Search for a specified minimum direct gap among crystals of four elements

This memo describes a search among 12 crystals of four elements for one with a minimum direct gap of 3.82 eV, within 0.20 eV. Candidates are calculated one by one with HSE06@PBE in GPAW. Prior to these calculations, all structures were relaxed with r2SCAN.

The mean atomic masses of the candidates are known beforehand and are tabulated below.

```
candidate     structure  mean atomic mass (u)
Hf3Si6Ge3N16         P1                 40.93
Al3GaAs2P2           Pm                 45.31
BaSrZr2O6          Imm2                 50.34
Al3In3Sb5As        Pmm2                 92.43
Ba2TaBiO6          Amm2                 76.06
PbSbAsO6           P312                 55.54
ZrHfSn2S8          C2/m                 63.63
CdSi2SnO6          C2/c                 38.33
ZnCdGe4O10         Amm2                 39.27
InCdS2Br           C2/m                 74.25
CsInMo2O8         P-3m1                 47.30
Al2GaBSb4            Cm                 77.69
```

The selection relies on a trend seen in earlier results for crystals of four elements: those with a higher mean atomic mass mostly have a smaller minimum direct gap.

The first candidate is Ba2TaBiO6, whose minimum direct gap comes out as 1.73 eV.

The result lies below the target, so PbSbAsO6 is taken next because of its lower mean atomic mass of 55.54 u. It gives 3.83 eV.

This crystal matches the target of 3.82 eV within the tolerance. The search ends after two runs.